### Biaxial strain in the (0001) plane and the minimum direct gap of ZnTe (wurtzite)

This search determines the biaxial strain in the (0001) plane that brings the minimum direct gap of ZnTe (wurtzite) to 2.26 eV (tolerance 0.01 eV). Each run is a G0W0@r2SCAN calculation in VASP. Lattice parameters and atomic positions were fixed at the values from an r2SCAN relaxation. Runs are available only at -1.2, 0, +1.2 and +2.4 %.

Run 1 at 0 %: 2.49 eV. Too high, but one run gives no direction. A second run at +1.2 % yields 2.44 eV. The step helped but did not suffice. At +2.4 %, further along, the result is 2.25 eV. The result matches the target of 2.26 eV within the tolerance, so the search stops after three runs. The exact target of 2.26 eV would lie near +2.34 %, judging by interpolation between runs.